# Crystals of space group P-3m1: looking for a suitable minimum optical phonon frequency

The question was which of 11 crystals of space group P-3m1 has a minimum optical phonon frequency of 92.22 cm⁻¹, to within 4.00 cm⁻¹. I calculated the minimum optical phonon frequency for one candidate at a time with PBEsol in GPAW 26.7.0. From earlier calculations, the mean nearest-neighbour distance of each candidate is as follows:

| candidate | mean nearest-neighbour distance (Å) |
|---|---|
| Pt2Ge3 | 2.561 |
| In2BiTe3 | 3.118 |
| Al2Cu | 2.549 |
| Al2Co | 2.434 |
| LiSbS2 | 2.704 |
| FeNiTe2 | 2.576 |
| PdPtTe2 | 2.777 |
| Ca2MgTe3 | 3.056 |
| CdPb2Te2S | 2.976 |
| CaBe2As2 | 2.438 |
| Cd3Pd2 | 2.717 |

Among crystals of space group P-3m1, a larger mean nearest-neighbour distance usually goes with a lower minimum optical phonon frequency, at least in earlier results. That steered which candidates I picked.

1. Al2Co was calculated first and gave a minimum optical phonon frequency of 174.24 cm⁻¹.
2. Too high, so I moved to a crystal with a larger mean nearest-neighbour distance, namely PdPtTe2 (2.777 Å), which gave 57.15 cm⁻¹.
3. Fitting a straight line to the last two results gives a mean nearest-neighbour distance of 2.674 Å or so for the target. Among the rest, LiSbS2 is closest at 2.704 Å, and its value came to 73.02 cm⁻¹.
4. Going by a straight line through the last two results, the target should lie at a mean nearest-neighbour distance near 2.616 Å. I chose FeNiTe2 (2.576 Å), the closest of those not yet tried, and got 92.56 cm⁻¹.

So this is the crystal in question, and the search ended after four runs.